# Selecting a crystal by ionisation energy among films that contain yttrium

This search looks among 12 films that contain yttrium for an ionisation energy of 4.30 eV, within 0.20 eV, calculating one candidate at a time with r2SCAN+rVV10 in the unnamed plane-wave code.

Each candidate's mean nearest-neighbour distance, known from earlier calculations, is given in the following table.

| candidate | crystal structure | film | mean nearest-neighbour distance (Å) |
|---|---|---|---|
| LaY3O6(11-20) | P3m1 | 3.7 Å | 2.14 |
| Y2O3(0001) | R-3c | 7.6 Å | 2.15 |
| YTaO4(110) | C2/c | 9.5 Å | 1.95 |
| YScInN3(110) | I4mm | 7.0 Å | 2.25 |
| YPtSb(110) | half-Heusler | 4.6 Å | 2.68 |
| YVO4(101) | I4_1/a | 4.6 Å | 1.79 |
| LaY4N5(11-20) | R-3m | 3.5 Å | 2.17 |
| Ba2YNbO6(110) | Fm-3m | 9.0 Å | 2.15 |
| YSc2In2N5(010) | Imm2 | 6.9 Å | 2.27 |
| Y2Si2O7(110) | C2/m | 5.4 Å | 1.73 |
| YPO4(110) | I4_1/amd | 12.2 Å | 1.67 |
| Y2ZnNiO6(11-20) | R-3 | 10.9 Å | 1.94 |

In earlier results for films that contain yttrium, crystals with a larger mean nearest-neighbour distance mostly show a lower ionisation energy, and the candidates are chosen accordingly.

YPO4(110) is the first candidate. Its ionisation energy is 7.67 eV. Since the result is too high, YScInN3(110) is chosen for its larger mean nearest-neighbour distance (2.25 Å). It gives 3.82 eV. A straight line through the last two results puts the target at a mean nearest-neighbour distance of about 2.18 Å. Of those left, LaY4N5(11-20) comes nearest (2.17 Å), and it gives 2.72 eV. The result for LaY4N5(11-20) moved away from the target, against the rule of thumb, so mean nearest-neighbour distance is not all that counts. The search goes on. Y2ZnNiO6(11-20) follows, as its mean nearest-neighbour distance of 1.94 Å is smaller and the last result was too low. The result is 6.64 eV. The last two results, joined by a straight line, suggest a mean nearest-neighbour distance near 2.08 Å. Next is LaY3O6(11-20) (2.14 Å), the closest remaining, with 4.66 eV. Y2O3(0001) follows, as its mean nearest-neighbour distance of 2.15 Å is larger and the last result was too high. The result is 4.34 eV. The search is complete, since this crystal's result is within the tolerance.